Searching among films with (110) faces for a given ionisation energy

Among 13 films with (110) faces, we look for one whose ionisation energy comes to 4.75 eV, allowing 0.09 eV. The ionisation energy is obtained with PW91 in SIESTA 5.4.2, candidate by candidate. For the structures themselves, a prior relaxation with PBE was used.

For every candidate the band gap is already known from earlier calculations. The table below collects these values.

```
candidate      crystal structure                     film  band gap (eV)
Ge(110)                     Ia-3          5.0 Å, H-capped            1.4
CsKTe3(110)               Cmc2_1                   13.9 Å            0.6
GaP(110)                       –   12 Å, P at the surface            1.2
InBi(110)            zinc blende                    9.7 Å            0.2
NbBO4(110)              I4_1/amd                    6.7 Å            2.6
Ga3SbP2(110)                   –  12 Å, Sb at the surface            0.3
Ga3AsP2(110)                   –  12 Å, As at the surface            1.1
GaSb(110)            zinc blende                    4.4 Å            1.0
AlP(110)             zinc blende                   11.7 Å            1.3
Lu2Si2O7(110)               C2/m                    5.3 Å            3.6
InAs(110)            zinc blende                   15.3 Å            0.5
Rb2KCrF6(110)              Fm-3m                    6.3 Å            2.3
SiGe(110)            zinc blende          7.9 Å, H-capped            1.4
```

Previous results for films with (110) faces indicate that a larger band gap mostly comes with a higher ionisation energy. Candidates are chosen with this in mind.

A first calculation, for Ga3AsP2(110), yields an ionisation energy of 4.97 eV. This is too high, so a crystal with a smaller band gap comes next: GaSb(110), with 1.0 eV. It gives 4.74 eV. Since this falls within the tolerance, the search is complete and this crystal is the answer.